## Tuning the strain normal to the plane of CrWN2 (Pmm2) by biaxial strain in the (001) plane

We run VASP with r2SCAN at several values of the biaxial strain in the (001) plane until the strain normal to the plane of CrWN2 (Pmm2) lies within 0.100 % of −0.494 %. The setup permits runs at -1.6, -0.8, +0.8 and +1.6 %. No intermediate or further settings enter the calculation.

At −1.6 %, the first calculation yields 1.015 %.

So far the value is too high. We know that a crystal that is stretched in a plane usually gets thinner across it. The next run therefore uses +0.8 % and returns −0.490 %. The result meets the target of −0.494 % within the tolerance, so the search stops here.